**Screening crystals of space group P3m1 that contain tellurium by formation energy**

We look among 15 crystals of space group P3m1 that contain tellurium for one whose formation energy is -0.3028 eV/atom, to within 0.0200 eV/atom. Each candidate is calculated separately with PBE in SIESTA.

Each candidate with its mean atomic mass, which we already have:

| candidate | mean atomic mass (u) |
|---|---|
| Zn2TeSe | 84.3 |
| Zn6TeSeS4 | 60.6 |
| MgHgTe2 | 120.0 |
| Hg2TeSe | 151.9 |
| ZnHg2Te2S | 125.6 |
| Cd6TeSeS4 | 84.1 |
| MgZn5Cd2Te8 | 99.8 |
| MgZn5Hg2Te8 | 110.8 |
| HgCdTe2 | 142.1 |
| Cd2TeSe | 107.8 |
| Mg2TeS | 52.1 |
| ZnCd3Hg2Te6 | 130.8 |
| Mg2Cd2HgTe5 | 111.2 |
| Cd2SnTeSe2 | 104.8 |
| HgZnTe2 | 130.3 |

Among crystals of space group P3m1 that contain tellurium, a higher mean atomic mass has mostly gone with a higher formation energy in earlier results, so the search uses that.

1. We start with Hg2TeSe, which gives -0.2761 eV/atom.
2. The result is above the target, so we move to a lower mean atomic mass. HgCdTe2 has 142.1 u and gives -0.3162 eV/atom.

This is the crystal that was sought, with a value matching -0.3028 eV/atom.